The mean nearest-neighbour distance of BiSbTe3 (R3m) as a function of strain along [1-100] under uniaxial stress

The aim was to find the strain along [1-100] under uniaxial stress at which BiSbTe3 (R3m) has a mean nearest-neighbour distance of 3.078 Å, to within 0.001 Å, using PBE+D4 calculations in CP2K 2026.2. Calculations are available only at -0.75, 0, +0.75 and +1.5 %, so the answer is limited to these settings.

At 0 %, the starting point, the result is 3.085 Å.

So far the result is too high. Because stretching a crystal usually moves its atoms apart, the search continued with -0.75 % and obtained 3.078 Å.

At -0.75 % we obtain 3.078 Å, close enough to 3.078 Å, and the search is complete after two runs.